Searching among crystals of space group Amm2 for a target mean nearest-neighbour distance

Which of 14 crystals of space group Amm2 has a mean nearest-neighbour distance of 3.099 Å, within 0.030 Å? To find out, the mean nearest-neighbour distance was calculated for one candidate after another with PBEsol in Quantum ESPRESSO. The mean atomic mass was already available for all the candidates and is listed below.

```
candidate	mean atomic mass (u)
MgSiAs2O8	27.5
TiPN3	24.2
B4AsP2N	24.3
LaHfCoAu	143.3
Ti2NbVSi8	38.7
CsPbBr3	116.0
Ti2TaNiPd2Ge3	85.1
Zr2HfAl3Ni3	68.7
CuAg2SbSe4	89.6
MgZn2CdO4	41.4
SnH5CI3N2	45.4
KNbO3	36.0
Al3Ga3As2N4	41.3
SrHf2PbO6	74.8
```

Previous results indicate that, for crystals of space group Amm2, those with a higher mean atomic mass tend to have a larger mean nearest-neighbour distance as well. I used this to select the candidates.

1. The first candidate is Zr2HfAl3Ni3, and its mean nearest-neighbour distance comes out as 2.551 Å.
2. The result falls short of the target, so CsPbBr3 was chosen for its higher mean atomic mass (116.0 u). It gives 3.106 Å.

This is within the tolerance, so this crystal is the one that was being looked for.